The task is to find the biaxial strain in the (001) plane that puts the maximum zone-centre phonon frequency without LO shift of HfSnO4 (Cmmm) at 704.9 cm⁻¹, with a tolerance of 3.0 cm⁻¹. We calculate with PBE, using VASP. The available settings are 0, +1, +2 and +3 %. There are no runs at any other setting.

We start at 0 %. That gives 738.4 cm⁻¹. We started at one end of the settings and landed too high. So the search continues on the only side left, with +1 %, giving 721.2 cm⁻¹. Draw a straight line through the last two points: it hits the target near +1.9 %. We take +2 %, the closest setting, and get 704.1 cm⁻¹. That is close enough to 704.9 cm⁻¹, within the tolerance, so the search ends after three runs.